**Using the biaxial strain in the (111) plane to reach a target volume per atom for MnNi2Sn (Heusler)**

Here we want to know what biaxial strain in the (111) plane brings the volume per atom of MnNi2Sn (Heusler) to 13.01 Å³, within a tolerance of 0.02 Å³. Each step is a calculation with PBEsol using VASP 6.6.1. You cannot pick any value you like here. Runs are possible at -2.25, -1.5, -0.75 and 0 %, and at no other settings.

Starting at 0 %, the result is 13.25 Å³.

So far the value is too high. Since stretching a crystal usually gives it more volume, the next setting should lie on the side this points to, so we try -0.75 %. It gives 13.12 Å³.

Using a straight line through the two latest results, the estimate is about -1.38 %. The closest setting we can use is -1.5 %, and it yields 13.01 Å³.

Since this lies within the tolerance, no further runs are needed.